Target: a band gap of 0.584 eV for WSeS (Pm), with a tolerance of 0.060 eV. The setting to vary is the number of layers, and the calculations use PBE+D3(BJ) in VASP. The settings available for the runs are 1, 2, 3 and 4 layers, and no others.

At 2 layers, the first result is 1.252 eV. That is too high. One run does not show which way to go, so a second run follows at 1 layer. It gives 1.793 eV.

The last step made things worse, so the next setting, 3 layers, lies on the other side. It gives 0.918 eV. Right direction, but still short. Going on to 4 layers gives 0.588 eV. The value lies within the tolerance of the target, so no further runs are needed.